## Data on ZrSiC2 (P6_3mc): biaxial strain in the (0001) plane and the resulting band gap

This section records a search for the biaxial strain in the (0001) plane that brings the band gap of ZrSiC2 (P6_3mc) to 1.974 eV, with a tolerance of 0.009 eV. All runs use GLLB-SC in GPAW 26.7.0. The geometries were taken from an earlier relaxation with PBE. Calculations are available only at the following settings: -0.75, 0, +0.75 and +1.5 %.

The search begins at 0 %, which gives 1.844 eV.

Too low so far. To find out which way to move, a second run is made at +1.5 %, and it yields 1.969 eV. The result agrees with the target of 1.974 eV within the tolerance, so the search stops here.